Calculations with PBEsol in VASP 6.6.1 are used to find the strain along [001] under uniaxial stress at which the volume per atom of Nb2AsP3 (Cm) matches 16.040 Å³, with a tolerance of 0.009 Å³. Runs were possible at -2.25, -1.5, -0.75 and 0 % only, and the discussion below is confined to these settings.

The search begins at −2.25 %, where the result is 15.979 Å³. At −0.75 %, the calculation gives 16.101 Å³. This setting was selected because the preceding value was too low and because stretching a crystal usually gives it more volume. Drawing a straight line through the two most recent results, the target would be met at approximately −1.50 %. The calculation is therefore made at −1.5 %, the nearest available setting, and gives 16.042 Å³. This is sufficiently close to the target value of 16.040 Å³, and the search ends here.